## Finding the strain along a shortest lattice vector under uniaxial stress at which InSe (single layer) reaches a target electron affinity

To find out at which strain along a shortest lattice vector under uniaxial stress the electron affinity of InSe (single layer) equals 4.18 eV to within 0.01 eV, a series of PBEsol+D3(BJ) calculations was run in GPAW. Only the settings -0.8, 0, +0.8 and +1.6 % were available for the runs.

At −0.8 %, the first calculation gives 4.15 eV.
A value below the target was obtained in the first run, which used a setting at one end of the range. The search is therefore continued on the one remaining side, with +0.8 %. The result is 4.21 eV.
A straight line through the last two runs reaches the target at about 0.00 %, so the next run was made at the nearest available setting, 0 %, which gives 4.18 eV.
The run at 0 % gives 4.18 eV, which meets the target of 4.18 eV, so the search ends after three runs.